### Finding a crystal with a given refractive index among crystals of three elements

The aim is to find a crystal among 10 crystals of three elements whose refractive index is 1.637, accurate to 0.030. Candidates are run one at a time with PBE+D3(BJ) in Quantum ESPRESSO 7.5. The geometries used here come from an earlier relaxation with PBEsol.

The band gap of each candidate is already known from earlier calculations and is listed below.

\begin{tabular}{lr}
\hline
candidate & band gap (eV) \\
\hline
Na2BrCl (P4/mmm) & 4.64 \\
LaClO (P4/nmm) & 4.09 \\
Si2N2O (Cmc2\_1) & 5.05 \\
Be4TeSe3 (P-43m) & 2.00 \\
KClO3 (R3m) & 5.06 \\
LaIO (P4/nmm) & 3.33 \\
Na3Cl2F (I4/mmm) & 5.01 \\
Al3InN4 (P3m1) & 1.48 \\
Ca3CdO4 (Cmmm) & 2.74 \\
KBrO3 (R3m) & 3.59 \\
\hline
\end{tabular}

In earlier work on crystals of three elements, the refractive index has generally been lower where the band gap is larger, so we pick candidates with that in mind. The search begins with KClO3, giving 1.565. This is below the target, so we move to a crystal with a smaller band gap, namely Na2BrCl (4.64 eV), which gives 1.652. That makes this the crystal we were after, and the search is complete.